# Which of the crystals of space group P4_2/mcm has the wanted formation energy

We look for a formation energy of -1.082 eV/atom, within 0.100 eV/atom, among 8 crystals of space group P4_2/mcm. Each candidate gets its own r2SCAN calculation in VASP. The table lists the mean nearest-neighbour distance of each candidate from earlier calculations.

| candidate | mean nearest-neighbour distance (Å) |
|---|---|
| K2TiAg2Te4 | 2.92 |
| Bi2O3 | 2.35 |
| LaAl2BiO6 | 2.02 |
| FeGePb | 2.70 |
| Sc2O3 | 2.09 |
| Sb2O3 | 2.27 |
| Y2O3 | 2.24 |
| Cs2TiAg2Te4 | 2.97 |

The choice is guided by earlier results. For crystals of space group P4_2/mcm, a larger mean nearest-neighbour distance mostly means a higher formation energy.

First comes FeGePb. The calculated formation energy is 0.321 eV/atom. This is too high. The next candidate should have a smaller mean nearest-neighbour distance. Bi2O3, at 2.35 Å, gives -1.149 eV/atom. Its result lies within the tolerance of the target value, -1.082 eV/atom. This crystal is the one sought.